# Solution sheet: density of crystals of space group P3m1 that contain copper

Which of 11 crystals of space group P3m1 that contain copper has a density of 4.718 g/cm³, within 0.200 g/cm³? The density is calculated for one candidate at a time, with PET-OMAD-S in UPET 0.3.1. The mean atomic mass of each candidate is already known:

<table>
<tr><th>candidate</th><th>mean atomic mass (u)</th></tr>
<tr><td>Cu2TeS</td><td>71.7</td></tr>
<tr><td>Cu2AgAu</td><td>108.0</td></tr>
<tr><td>CuInS2</td><td>60.6</td></tr>
<tr><td>CuAuSnBi</td><td>147.1</td></tr>
<tr><td>Cu4SeS3</td><td>53.7</td></tr>
<tr><td>LuCuIN</td><td>94.9</td></tr>
<tr><td>Cu2AuCl3</td><td>71.7</td></tr>
<tr><td>Al3NiCu</td><td>40.6</td></tr>
<tr><td>InCuO2</td><td>52.6</td></tr>
<tr><td>Cu2AuBr3</td><td>94.0</td></tr>
<tr><td>Cu2AuI3</td><td>117.5</td></tr>
</table>

For crystals of space group P3m1 that contain copper, those with a higher mean atomic mass mostly have a higher density. This guides the choice. Start with Cu2TeS. The result is 5.897 g/cm³. The result is above the target. We pick a crystal with a lower mean atomic mass. This is InCuO2, at 52.6 u. It gives 6.420 g/cm³. This is further from the target, not closer. So the mean atomic mass is not the only factor. We go on with the search after InCuO2. A value above the target calls for a lower mean atomic mass. The choice is Al3NiCu, whose mean atomic mass is 40.6 u, and its result is 4.841 g/cm³. So this is the crystal we wanted. It meets 4.718 g/cm³.